# Which of the crystals of three elements has the wanted elastic constant C33

The aim was to find, among 8 crystals of three elements, one whose elastic constant C33 is 97.46 GPa to within 7.00 GPa, calculating candidates one after another with SevenNet-0+D3(BJ) in SevenNet.

The formation energy of every candidate is available from earlier calculations and is collected here.

```
candidate,structure,formation energy (eV/atom)
Zn2HgO3,R3,-1.0275
TiSiO4,I4_1md,-2.8615
MgGeBr6,R3,-1.1443
ScIn3O6,P-3m1,-2.0732
In3As2P,I-4m2,-0.1672
Zn4TeSe3,P3m1,-0.5910
Be4CdSe5,I-4m2,-0.7093
Sc3AlO6,R3,-3.4976
```

For crystals of three elements, earlier results show a lower elastic constant C33 mostly where the formation energy is higher, so this trend guides the search.

The first candidate is TiSiO4, whose elastic constant C33 comes out as 580.76 GPa.

The value is above the target, and the next candidate therefore has a higher formation energy. For In3As2P, with −0.1672 eV/atom, the result is 76.94 GPa.

The last two results, taken on a straight line, call for a formation energy near −0.2769 eV/atom, and the best match remaining, Zn4TeSe3 with −0.5910 eV/atom, gives 100.37 GPa.

With this the target of 97.46 GPa is met within the tolerance, and this crystal is the answer.